The question addressed here is which of 10 crystals of space group Pc reaches a transverse speed of sound of 2.63 km/s, allowing a deviation of 0.05 km/s. Candidates were calculated singly with MACE-MPA-0 in MACE 0.3.16.

For each candidate, the volume per atom has already been calculated. These values are collected below.

| candidate | volume per atom (Å³) |
|---|---|
| Mn2Fe2CoNiPt2 | 13.0 |
| ZrHf3Si4 | 17.2 |
| InAgTeSe | 32.1 |
| BeAg2SiO4 | 11.6 |
| ZrVS4 | 18.2 |
| HfGeO4 | 10.7 |
| Ga2Cu2Te3S | 25.9 |
| PdPtSiGe | 15.8 |
| HfWO4 | 11.7 |
| Li2GeSnN2O2 | 12.5 |

In earlier results for crystals of space group Pc, crystals with a larger volume per atom have mostly shown a lower transverse speed of sound. This observation is used to choose among the candidates. The value obtained for ZrHf3Si4, the starting candidate, is 3.42 km/s. To lower the result, a candidate with a larger volume per atom is needed. Ga2Cu2Te3S, at 25.9 Å³, gives 2.02 km/s. The next candidate is ZrVS4, selected for its smaller volume per atom of 18.2 Å³, since the previous value was too low. Its result is 2.66 km/s. This is the crystal that was looked for, and the search concludes after three runs.